The aim is to find the share of Si replaced by Sn at which SiO2 (rutile) has a refractive index of 2.013, to within 0.010. Calculations use PBEsol in VASP. Runs are possible only at 0, 25, 50 and 75 %.

The first run, at 25 %, gives 1.932. This lies below the target. A second setting, 50 %, is tried to find the direction. The result is 2.006. This lies within the tolerance. The search stops here, after two runs.